This search finds the share of Cd replaced by Zn that gives CdO (rock salt) a density of 7.6 g/cm³, within 0.1 g/cm³. Each run is a PBEsol calculation in VASP. No setting other than 0, 25, 50, 75 and 100 % can be run.

At 25 %, the first run yields 7.8 g/cm³. Above the target, and with one run the way to go is unclear. The run at 75 % gives 7.2 g/cm³.

Drawing a straight line through the last two points puts the target near 42 %. At 50 %, the nearest available setting, the value is 7.5 g/cm³. The value falls within the tolerance, and no further runs are needed.